Among 9 point defects in crystals that contain niobium, we look for a substitution energy of −0.62 eV. Anything within 0.09 eV will do. The substitution energy comes from rev-vdW-DF2 calculations in Quantum ESPRESSO, done for one candidate after another.

From earlier calculations, we have the following values of distance to the site's neighbours.

```
candidate,crystal structure,defect,mean distance to neighbours (Å)
NbMoSe2S2,P3m1,"I-doped, cell of 24 atoms",2.83
NbMoSe4,P-6m2,"W-doped, cell of 24 atoms",2.55
NbSnSe2S2,P3m1,"Ta-doped, cell of 24 atoms",2.57
NbMoTe2Se2,P3m1,"V-doped, cell of 24 atoms",2.61
NbSe2,P-6m2,"Bi-doped, cell of 36 atoms",3.09
Nb2CS2,R-3m,"Cl-doped, cell of 35 atoms",2.61
NbWMo2Se8,P-6m2,"S-doped, cell of 36 atoms",2.43
NbSnS4,P3m1,"In-doped, cell of 24 atoms",2.62
NbWTe4,P-6m2,"Bi-doped, cell of 24 atoms",3.01
```

For point defects in crystals that contain niobium, past results show a trend. When the distance to the site's neighbours is larger, the substitution energy is mostly higher as well. We let this guide the search.

The first candidate is V-doped NbMoTe2Se2. Its substitution energy comes out at −0.04 eV.

Too high, so the next pick has a smaller distance to the site's neighbours. That is S-doped NbWMo2Se8, at 2.43 Å, and it comes out at −0.56 eV.

This crystal is the one we were looking for.